## Screening crystals of space group Amm2 for one particular formation energy

Among 10 crystals of space group Amm2, we look for a formation energy of -0.492 eV/atom, within 0.040 eV/atom. Calculations with r2SCAN in GPAW handle one candidate at a time. The following table lists the known mean atomic mass of each candidate:

```
candidate     mean atomic mass (u)
GeSn                          95.7
CdAu2GeTe4                   136.2
Zr3Ta3Mo2Si4                  93.4
Ru2W3Mo                      141.6
Ag7Au2Sn3                    125.4
Y2AlIn3N6                     52.8
Ti3CoPd2Ge3                   70.4
CaLaAuSi3                     76.7
Li6SbPTe8                     75.9
Zr3HfAl12                     48.5
```

In earlier results for crystals of space group Amm2, those with a higher mean atomic mass mostly had a higher formation energy. This rule shapes which candidate comes next.

We start with CdAu2GeTe4. The calculation gives -0.115 eV/atom. That is too high, so the next candidate should have a lower mean atomic mass. The choice is GeSn, whose mean atomic mass is 95.7 u. It gives 0.282 eV/atom. With GeSn, the value went the wrong way. The mean atomic mass clearly does not tell the whole story. We continue. To lower the result, the search moves to a lower mean atomic mass with Zr3HfAl12 (48.5 u), which gives -0.514 eV/atom. This crystal matches -0.492 eV/atom closely enough. The search is over.